We calculate the minimum direct gap of 10 crystals that contain indium one after another, with PBEsol in FLEUR, until one lands within 0.050 eV of 0.936 eV. All structures were relaxed with r2SCAN before these calculations. Already known for each candidate is the mean atomic mass, listed here:

| candidate | mean atomic mass (u) |
|---|---|
| ScAlIn2N4 (Cm) | 44.70 |
| InS (Pnnm) | 73.44 |
| Sc2Al3InN6 (P-3m1) | 30.81 |
| Sc3InN4 (C2/m) | 38.21 |
| Y2AlInN4 (P3m1) | 46.96 |
| GaInP2 (P3m1) | 61.62 |
| AlIn3AsP3 (P3m1) | 67.41 |
| ZnAlInTe2S2 (C2) | 75.21 |
| Sc2Ga2InN5 (R3m) | 41.42 |
| Sc2In2BN5 (R3m) | 40.04 |

Earlier results for crystals that contain indium show a trend: as the mean atomic mass grows, the minimum direct gap mostly falls. This trend steers the choice of the next candidate.

The first candidate is InS, with a minimum direct gap of 1.688 eV. That is too high, so the next candidate has a higher mean atomic mass: ZnAlInTe2S2, at 75.21 u. It gives 0.933 eV. That is within the tolerance, so this crystal is the one sought. The search stops here.